Screening crystals that contain oxygen by lattice thermal conductivity at 300 K

Here the search runs over crystals, not settings: 15 crystals that contain oxygen, each calculated in turn with r2SCAN in the unnamed plane-wave code, until one has a lattice thermal conductivity at 300 K of 7 W/(m K) within 1 W/(m K).

Each candidate's Debye temperature is known from earlier calculations and is shown below.

\begin{tabular}{lrr}
\hline
candidate & structure & elastic Debye temperature (K) \\
\hline
V2O5 & Pmmn & 456 \\
Mg2SnO4 & Imma & 583 \\
Ba2TaAlO6 & Fm-3m & 528 \\
ScInO3 & R32 & 529 \\
MgIn2O4 & spinel & 473 \\
Ga2O3 & R-3c & 627 \\
ZrHf3O8 & P2/m & 511 \\
GeSn3O8 & C2/m & 587 \\
SiO2 & P3\_221 & 569 \\
GaInO3 & R32 & 511 \\
Nb2O5 & Pmmn & 489 \\
CaWO4 & I4\_1/a & 354 \\
NaTaO3 & R3c & 491 \\
MgSiO3 & R3c & 1016 \\
GeO2 & Pbcn & 767 \\
\hline
\end{tabular}

We can use a trend from earlier results: in crystals that contain oxygen, a higher Debye temperature usually comes with a higher lattice thermal conductivity at 300 K.

We start with ZrHf3O8. Its lattice thermal conductivity at 300 K comes out as 17 W/(m K). Too high. We pick a crystal with a lower Debye temperature, CaWO4 (354 K), and get 3 W/(m K). Draw a straight line through the last two results: it reaches the target at a Debye temperature of about 399 K. Among those left, V2O5 with 456 K is nearest. Its result is 6 W/(m K). That is close enough to the target of 7 W/(m K), so this crystal is the answer.